We look for the biaxial strain in the (11-20) plane that gives NiAs (NiAs type) a density of 8.104 g/cm³, within 0.009 g/cm³, using LDA calculations in CP2K. Runs can only be set up at the following settings: -1, 0, +1 and +2 %.

Starting at 0 %, the result is 8.216 g/cm³. So far the result is too high, and it is known that stretching a crystal usually lowers its density. The search therefore continues with +1 % and obtains 8.157 g/cm³.

Next, a linear estimate from the last two runs gives about +1.9 %, so the run is made at +2 %. It gives 8.105 g/cm³. This result lies within the tolerance, and the search ends here.